Problem: at which biaxial strain in the (001) plane does the mean nearest-neighbour distance of BaSrMo2O6 (P4/mmm) reach 2.173 Å, to within 0.002 Å? We answer this with PBE calculations in CP2K. Keep in mind that calculations are available only at -3.6, -2.4, -1.2 and 0 %, so the answer has to be one of these settings.

Starting at -2.4 %, we find 2.157 Å. So far the result is too low. Recall that stretching a crystal usually moves its atoms apart. Following that, we try 0 % next and obtain 2.182 Å. A straight line through the last two runs reaches the target at about -0.9 %. The nearest available setting is -1.2 %, which gives 2.173 Å. This meets the target of 2.173 Å within the tolerance, so no further runs are needed.